In this example we wanted to know at which share of Hf replaced by Ti the lattice parameter c of ZrHf3S8 (P2/m) reached 11.0793 Å, within 0.0200 Å. We answered this with PBE+D3(BJ) calculations in GPAW 26.7.0. We could only run calculations at 0, 33.3, 66.7 and 100 %, so we limited the search to these settings.

As a starting point we chose 33.3 %. The result was 11.3678 Å.

The value was above the target, but a single run did not show the direction to move in. We tried 100 % next and got 11.0838 Å.

The value lay within the tolerance, and the search was complete after two runs.